Among 13 crystals that contain hafnium, we seek one whose formation energy is -3.53 eV/atom, within 0.10 eV/atom. Calculations with PBE in VASP check the candidates one at a time.

Earlier calculations give the mean nearest-neighbour distance of each candidate. The table lists them.

```
candidate           mean nearest-neighbour distance (Å)
Ba2HfTiO6 (Fm-3m)                                  2.19
Hf2NiRu (Immm)                                     2.76
HfTa3C4 (Pm-3m)                                    2.26
Zr3HfTi4Si8 (Pmm2)                                 2.66
HfSnTe4 (I-4)                                      2.76
ZrHf2Nb2N5 (R-3m)                                  2.24
HfCoNi2Si4 (Pm)                                    2.35
ZrHfCoP (P-1)                                      2.47
ZrHf3O8 (C2/m)                                     2.07
HfMoO5 (Pm)                                        1.89
Hf4SeS7 (R3m)                                      2.56
YHfFe2Co2 (Imm2)                                   2.60
HfCd (P4/nmm)                                      3.07
```

For crystals that contain hafnium, earlier results point one way. When the mean nearest-neighbour distance is larger, the formation energy is mostly higher too. That helps decide which candidate to try.

First up is Hf4SeS7, with a formation energy of -1.54 eV/atom. Too high. ZrHf3O8 has a smaller mean nearest-neighbour distance, namely 2.07 Å, so it comes next. It gives -3.54 eV/atom. The result is within the tolerance of the target value. This crystal is the answer.